Finding a crystal with a wanted longitudinal speed of sound among crystals that contain aluminium

Using MACE-MPA-0 in MACE, I calculated the longitudinal speed of sound for one candidate at a time, to find which of 11 crystals that contain aluminium reaches 5.428 km/s within 0.090 km/s. The mean atomic mass is already known for every candidate and is listed below:

| candidate | structure | mean atomic mass (u) |
|---|---|---|
| Al3InS6 | R3 | 38.8 |
| AlGaAg2O4 | P-3m1 | 47.1 |
| TiNbAl3Co3 | R-3m | 49.8 |
| Sc2Al4FeGe2 | I4/mmm | 44.3 |
| Sc2Al3In3O12 | R3 | 35.4 |
| AlGa2In2Sb2As3 | Cm | 86.4 |
| Al3Cu4AgPt2 | Cm | 83.3 |
| AlGa2P2N | P3m1 | 40.4 |
| AlGaSe3 | R3c | 66.7 |
| MnAl2Re3 | Amm2 | 111.3 |
| Al3In2As3P2 | Cm | 59.7 |

To choose the next candidate, I relied on earlier results for crystals that contain aluminium: those with a higher mean atomic mass mostly show a lower longitudinal speed of sound. The first candidate was AlGaSe3, for which the longitudinal speed of sound came out as 4.204 km/s. To bring the value up, the next crystal needed a lower mean atomic mass. I took Al3InS6, with 38.8 u, and the result was 6.415 km/s. A straight line through the last two results puts the target at a mean atomic mass of about 51.3 u. Of the candidates left, TiNbAl3Co3 comes nearest, at 49.8 u, and it gave 6.067 km/s. As the value was too high, I moved to Al3In2As3P2, whose mean atomic mass of 59.7 u is higher. It gave 5.382 km/s. This crystal is therefore the one sought, found after four runs.